Sought: which of 9 films with (111) faces has a surface energy of 1.9 J/m², within 0.1 J/m². The surface energy is calculated with r2SCAN in VASP 6.6.1, one candidate at a time.

The candidates and their mean nearest-neighbour distance, taken from earlier calculations:

| candidate | crystal structure | film | mean nearest-neighbour distance (Å) |
|---|---|---|---|
| Ga2Au(111) | antifluorite | 14.0 Å | 2.627 |
| Cr(111) | bcc | 8.9 Å | 2.290 |
| TiNi3(111) | Cu3Au type | 4.1 Å | 2.409 |
| Sr(111) | bcc | 10.8 Å | 4.035 |
| Cs2SnCl6(111) | Fm-3m | 11.9 Å | 2.720 |
| YSn3(111) | Cu3Au type | 8.0 Å | 3.173 |
| Cs2SnBr6(111) | Fm-3m | 18.7 Å | 2.898 |
| Rb2SbCl6(111) | Fm-3m | 11.7 Å | 2.735 |
| Rb2SnBr6(111) | Fm-3m | 18.4 Å | 2.865 |

Previous results for films with (111) faces indicate that a larger mean nearest-neighbour distance mostly comes with a lower surface energy. Candidates were chosen with this in mind. YSn3(111) is calculated first. Its surface energy comes out as 0.4 J/m². Below target, so the next candidate has a smaller mean nearest-neighbour distance: Ga2Au(111) at 2.627 Å, giving 0.7 J/m². To bring the result up, Cr(111) is calculated next, with a smaller mean nearest-neighbour distance of 2.290 Å. It gives 3.7 J/m². A straight line through the last two points meets the target at a mean nearest-neighbour distance of about 2.492 Å. TiNi3(111) is taken as nearest, at 2.409 Å, and gives 2.4 J/m². The search is closed with no result. The results and the guiding rule place the mean nearest-neighbour distance of the wanted crystal between 2.409 Å and 2.627 Å. None of the candidates not yet tried has a mean nearest-neighbour distance in that range. The closest was TiNi3(111), with 2.4 J/m².